Question: at what thickness of a film with (110) faces is the mean nearest-neighbour distance of AgGaS2 (I-42d) equal to 2.3108 Å, within 0.0020 Å? Method: PBEsol calculations with the unnamed code. Only the settings 6, 10, 14 and 18 Å are available for runs.

The search begins at 6 Å, which gives 2.2811 Å. The first result, taken at an end of the range, was too low. That leaves settings on one side only, so we go on with 14 Å, which yields 2.3117 Å. This is within the tolerance, so the search stops here.